We look for the biaxial strain in the (100) plane that brings the band gap of AlGa3O6 (Cm) to 4.685 eV, with a tolerance of 0.006 eV. The calculations use GLLB-SC as implemented in GPAW 26.7.0. The crystal structures had been relaxed beforehand with PBE. Runs are only possible at the following settings: -0.5, 0, +0.5 and +1 %.

We start at 0 %, which gives 4.773 eV. The value is above the target. One run alone cannot tell us the direction, so we try +1 % next and obtain 4.689 eV. That is within the tolerance, so the search stops here.